## Search over biaxial strain in the (001) plane for a set band gap of Pb4Bi4Te5Se5 (Pm)

The band gap of Pb4Bi4Te5Se5 (Pm) should come to 0.480 eV (tolerance 0.008 eV). The biaxial strain in the (001) plane is varied, and each setting is calculated with LDA in PySCF. Before these calculations, all structures had been relaxed using r2SCAN+rVV10. The available settings are 0, +0.8, +1.6 and +2.4 %, and no others can be run.

Beginning with 0 %, the value comes out at 0.528 eV. Too high on the first run, which already used an extreme setting. The remaining choices all lie on one side. Trying +0.8 %: 0.476 eV. Close enough to 0.480 eV. Stopped after two runs.